For La (fcc), the volume per atom is sought that yields a pressure of −2.2 GPa, with a tolerance of 0.1 GPa. Answers are obtained from BLYP calculations carried out with VASP 6.6.1. Runs could be performed exclusively at 36.831, 38.433, 40.034, 41.635, 43.237 and 44.837 Å³, and no intermediate settings were considered.

The search starts at 41.635 Å³ and returns −1.0 GPa. The current value is too high. As a smaller volume means a higher pressure, the appropriate next setting is 44.837 Å³, for which the calculation returned −2.4 GPa.

The results at 41.635 Å³ and 44.837 Å³ bracket the target. A run at the intermediate setting 43.237 Å³ gives −1.8 GPa. No available setting meets the target of −2.2 GPa within the tolerance. The adjacent settings 43.237 Å³ and 44.837 Å³ bracket it, and the nearer result is that of 44.837 Å³, namely −2.4 GPa. A straight line between the two results would reach the target near 44.3 Å³.